## Finding the thickness of a film with (110) faces that gives HfSiO4 (I4_1/amd) the wanted electron affinity

Which thickness of a film with (110) faces gives HfSiO4 (I4_1/amd) an electron affinity of 3.444 eV, within 0.020 eV? Calculations with revPBE in SIESTA 5.4.2 settle this. The crystal structures used here are relaxed beforehand with PBEsol. We pick the answer from 4.7, 7, 9.3 and 11.6 Å, because those are the only settings we can run.

Our first run uses 9.3 Å and returns 3.021 eV. The result falls short, and a single run does not tell us which way to move. A run at 11.6 Å gives 2.938 eV. Since that step goes the wrong way, we try 7 Å, on the other side, which gives 3.177 eV. We keep going the same way and try 4.7 Å, which gives 3.433 eV. The result falls within the tolerance, and we stop after four runs.

All runs from this page appear in the following table in the order in which they were made.

\begin{tabular}{lr}
\hline
thickness (Å) & electron affinity (eV) \\
\hline
9.3 & 3.021 \\
11.6 & 2.938 \\
7 & 3.177 \\
4.7 & 3.433 \\
\hline
\end{tabular}